### Setting the density of GeTe (R3m) by variation of biaxial strain in the (0001) plane

This entry records a search for the biaxial strain in the (0001) plane at which GeTe (R3m) has a density of 6.06 g/cm³, to within 0.01 g/cm³. All runs use r2SCAN in GPAW. Calculations could be carried out only at the following settings: -1.6, -0.8, 0, +0.8 and +1.6 %.

The first run, at 0 %, gave 6.02 g/cm³. The present result is too low, and because stretching a crystal usually lowers its density, the appropriate side of the range is clear. The next run, at -1.6 %, returned 6.10 g/cm³. According to a linear estimate based on the last two runs, the target lies at about -0.80 %. The nearest possible setting is -0.8 %, and it gave 6.06 g/cm³. The result agrees with the target of 6.06 g/cm³ within the tolerance, so no further runs are needed. The search took three runs.